Here we search for the thickness of a film with (100) faces that brings the ionisation energy of SiO2 (rutile) to 8.72 eV within 0.01 eV, using LDA in GPAW. The crystal structures were relaxed beforehand with a different method, PBEsol. Keep in mind that runs are possible only at 6.3, 8.4, 10.5 and 12.6 Å.

Our first calculation is at 6.3 Å. It gives 8.87 eV. The first run used a setting at one end of the range, and its value came out too high. That leaves only settings on one side, so the next run uses 8.4 Å, which gives 8.78 eV.

That step helped but did not reach the target, so we continue to 10.5 Å and get 8.72 eV. This matches the target of 8.72 eV within the tolerance, so the search stops after three runs.